**Screening crystals that contain rhenium for a target formation energy**

The task is to find, among 9 crystals that contain rhenium, a crystal with a formation energy of -1.150 eV/atom to within 0.070 eV/atom. Each candidate is calculated in turn with vdW-DF-C09 in SIESTA 5.4.2. Earlier calculations provide the volume per atom for every candidate, as summarised below.

| candidate | structure | volume per atom (Å³) |
|---|---|---|
| BaReO3 | P6_3mc | 14.89 |
| ReSnSe2S2 | P3m1 | 21.11 |
| TiReMo2S8 | Imm2 | 17.35 |
| Re3MoO12 | P4/mmm | 13.31 |
| ReMoSe2S2 | P3m1 | 18.48 |
| ReWTeS3 | P2_1/m | 18.97 |
| ReWSe2S2 | P3m1 | 18.58 |
| ReMo3S8 | Pmm2 | 17.16 |
| SrReO3 | P6_3mc | 13.91 |

Earlier results for crystals that contain rhenium show that those with a larger volume per atom mostly have a higher formation energy, and this guided the choice of candidates. The first calculation, for ReWTeS3, yields -0.653 eV/atom. To bring the result down, we choose a crystal with a smaller volume per atom, TiReMo2S8 at 17.35 Å³, which gives -1.185 eV/atom. The search thus ends with this crystal as the one that was sought.